At which share of Ge replaced by Sn does the band gap of GeS2 (I-42d) attain 1.97 eV, within a tolerance of 0.03 eV? This question is addressed by WC calculations in GPAW. The crystal structures entering these calculations had been optimized with r2SCAN. Calculations could be carried out only at 0, 25, 50, 75 and 100 %.

At 100 %, the first result is 1.85 eV.

A result that is too low at the outermost setting leaves only one direction open. The subsequent run therefore used 50 %, for which the value was 2.09 eV.

A straight line through the last two runs reaches the target at approximately 75 %. The nearest available setting, 75 %, gives 1.95 eV.

With this result inside the tolerance, the search is complete after three runs in total.